**Screening crystals of the ReO3 type for a given elastic constant C44**

This section searches 10 crystals of the ReO3 type for a crystal with an elastic constant C44 of 72.0 GPa, allowing a deviation of 3.0 GPa. Calculations with PET-OMAD-S in UPET 0.3.1 are carried out for one candidate after another.

Values of the mean nearest-neighbour distance for the candidates are known from earlier calculations and are collected below.

<table>
<tr><th>candidate</th><th>mean nearest-neighbour distance (Å)</th></tr>
<tr><td>MoO3</td><td>1.8955</td></tr>
<tr><td>YF3</td><td>2.1668</td></tr>
<tr><td>WS3</td><td>2.3201</td></tr>
<tr><td>AlF3</td><td>1.8069</td></tr>
<tr><td>WSe3</td><td>2.4425</td></tr>
<tr><td>WO3</td><td>1.9029</td></tr>
<tr><td>OsO3</td><td>1.8640</td></tr>
<tr><td>ScF3</td><td>2.0115</td></tr>
<tr><td>ReO3</td><td>1.8740</td></tr>
<tr><td>BiF3</td><td>2.2611</td></tr>
</table>

Among crystals of the ReO3 type, a larger mean nearest-neighbour distance has mostly gone with a lower elastic constant C44 in earlier results, and the search makes use of this.

Starting with WS3, the search obtains an elastic constant C44 of 19.1 GPa. The result lies below the target, so the search turns to WO3, whose mean nearest-neighbour distance of 1.9029 Å is smaller. Its calculated value is 66.6 GPa. A straight line through the last two results places the target at a mean nearest-neighbour distance of about 1.8555 Å. Of the remaining candidates, OsO3 comes nearest, with 1.8640 Å, and it gives 73.6 GPa. That result is within the tolerance, so this is the crystal that was sought.